The question here is at which thickness of a film with (110) faces the electron affinity of AlN (zinc blende) reaches 2.58 eV, within 0.02 eV. We'll answer it with r2SCAN calculations in the unnamed code. Keep in mind that the choices are 6.2, 9.3, 12.4 and 15.6 Å. We can't do a run at any other setting.

Starting at 9.3 Å, we get 2.68 eV. The value is above the target, but one run doesn't tell us which way to move. At 12.4 Å we get 2.57 eV. That lands inside the tolerance around the target of 2.58 eV, so we stop.